A crystal with a chosen effective hole mass from among crystals of three elements

Which of 11 crystals of three elements has an effective hole mass of 0.26 mₑ, within 0.05 mₑ? We calculate the effective hole mass one candidate at a time with GLLB-SC in GPAW. We used structures previously relaxed at the r2SCAN level.

Earlier calculations provide the following band gaps for the candidates.

| candidate | structure | band gap (eV) |
|---|---|---|
| CdSnO3 | Pnma | 2.6 |
| Si22SnC | Amm2 | 0.7 |
| ZnGa2S4 | I-4 | 4.0 |
| TiSiS4 | I4_1/amd | 1.7 |
| CaMgTe4 | P2_1/c | 2.4 |
| Si3GeO8 | Pmmm | 6.6 |
| AlGa2P3 | Cm | 2.5 |
| ZnCd3S4 | Pm | 2.5 |
| ZnGa2Se4 | I-4 | 2.6 |
| ZrSi7C8 | P3m1 | 1.5 |
| AlInAs2 | I-42d | 1.6 |

Earlier results for crystals of three elements show that those with a larger band gap mostly have a larger effective hole mass, which guides our choice among them.

ZrSi7C8 comes first, and its effective hole mass is 0.42 mₑ.

The value is above the target. The next candidate should have a smaller band gap. Si22SnC has 0.7 eV, and it gives 0.27 mₑ.

This is the crystal we were after, which completes the search.